This record asks which of 13 crystals that contain arsenic has a Debye temperature of 393.3 K, to within 8.0 K. The Debye temperature is calculated for one candidate at a time with PET-MAD-S 1.6 in UPET 0.3.1. The candidates and their previously known mean atomic mass are listed here.

```
candidate,structure,mean atomic mass (u)
Al5SbAs3P3,Cm,47.9
In3SbAs2,P2/m,102.7
K3Li3AsP,R3m,30.5
Al3In4As7,C2,76.0
Ga2InSb2As,Cm,95.5
Al3AsP2,C222_1,36.3
GaAl3As4,Pm,56.3
Al4In2Sb4AsP,Cm,77.5
In8AsP7,Cm,75.6
GaIn4As2P3,R3m,77.2
Al4As3P,P-43m,45.5
Al8As5P3,Cm,42.7
Ga2AsP,P3m1,61.3
```

Earlier work on crystals that contain arsenic suggests that their mean atomic masses and Debye temperatures mostly move in opposite directions, a higher mean atomic mass going with a lower Debye temperature. That guided the selection here.

First candidate: GaIn4As2P3, 276.4 K. To bring the value up, a candidate with a lower mean atomic mass is needed. Al4As3P, whose mean atomic mass is 45.5 u, gives 412.2 K. Draw a straight line through the last two results. It reaches the target near a mean atomic mass of 49.9 u. The closest remaining candidate is Al5SbAs3P3 (47.9 u), and it gives 392.5 K. As this is close enough to the target of 393.3 K, no further crystals were examined.